Which pressure gives InBSbP (R3m) a band gap of 0.351 eV? A deviation of up to 0.007 eV is accepted. The band gap is calculated with PBEsol in VASP. The choice of setting is limited to 0, 1.5, 3 and 6 GPa.

We start at 0 GPa and get 0.389 eV. The value from the first run is too high. That run used an extreme setting, so every remaining setting lies on one side. We try 1.5 GPa next and get 0.354 eV. This meets the target, 0.351 eV, within the tolerance. The search took two runs.